**Search among crystals that contain phosphorus for a target band gap**

Using r2SCAN in VASP, we searched among 11 crystals that contain phosphorus for one whose band gap is 0.77 eV, allowing a deviation of 0.05 eV, and calculated the candidates one by one. The geometries entering these calculations come from an earlier relaxation with PBEsol.

The following table lists the candidates together with their mean atomic mass, known in advance.

```json
[
  {"candidate": "In6As5P", "structure": "P3m1", "mean atomic mass (u)": 91},
  {"candidate": "LiFePO4", "structure": "Pnma", "mean atomic mass (u)": 23},
  {"candidate": "CaCo2P2", "structure": "I4/mmm", "mean atomic mass (u)": 44},
  {"candidate": "TaP", "structure": "I4_1md", "mean atomic mass (u)": 106},
  {"candidate": "In12Bi2SbAs3P6", "structure": "P1", "mean atomic mass (u)": 97},
  {"candidate": "Al5GaP6", "structure": "P31m", "mean atomic mass (u)": 33},
  {"candidate": "In3SbP2", "structure": "P3m1", "mean atomic mass (u)": 88},
  {"candidate": "P2TeSe", "structure": "R-3m", "mean atomic mass (u)": 67},
  {"candidate": "B4As2PN", "structure": "P-42m", "mean atomic mass (u)": 30},
  {"candidate": "AlGaSbP", "structure": "Cm", "mean atomic mass (u)": 62},
  {"candidate": "AlGa6As4P3", "structure": "R3m", "mean atomic mass (u)": 60}
]
```

Among crystals that contain phosphorus, a higher mean atomic mass has generally gone together with a smaller band gap in earlier results, so the search was steered accordingly. Our starting point was In3SbP2, for which the calculation gave 0.00 eV. As that fell short of the target, AlGa6As4P3 followed, a crystal with a lower mean atomic mass (60 u), and it gave 1.35 eV. The last two results, joined by a straight line, suggest a mean atomic mass of about 72 u. The nearest remaining candidate is P2TeSe (67 u), for which we found 0.00 eV. A straight line through the last two results puts the target at a mean atomic mass of about 63 u. Of the remaining candidates, AlGaSbP comes nearest with 62 u, and it gave 0.80 eV. This is the crystal that was sought, so the search ended here after four runs.